# Effect of strain along [0001] under uniaxial stress on the volume per atom of MnGeO3 (R-3)

Target: a volume per atom of 10.24 Å³ for MnGeO3 (R-3), within 0.01 Å³. Setting varied: strain along [0001] under uniaxial stress. Method: r2SCAN in VASP 6.6.1. Keep in mind that the calculations are available at -3.6, -2.4, -1.2 and 0 % and at no other settings.

The first run, at 0 %, gives 10.44 Å³. The current value is too high, and stretching a crystal usually gives it more volume. This points to -1.2 % as the next setting. The run gives 10.37 Å³.

Fitting a straight line to the last two runs gives about -3.4 %. The nearest available setting, -3.6 %, yields 10.24 Å³. This falls inside the tolerance, so no further runs are needed. In total the search took three runs.